For TiTa5Ru6 (P2/m), the pressure is varied until the lattice parameter a is within 0.004 Å of 5.438 Å. All runs use PBE in VASP 6.6.1. No runs are provided outside the set 0, 3, 6 and 12 GPa.

The search starts at 6 GPa, which gives 5.401 Å.

The current value is too low. Since pressure usually shortens the lattice parameters, the next setting is 3 GPa, which gives 5.419 Å.

Fitting a straight line to the last two results puts the target near -0.2 GPa. The run at 0 GPa, the closest available setting, gives 5.439 Å.

This is within the tolerance, and the search ends.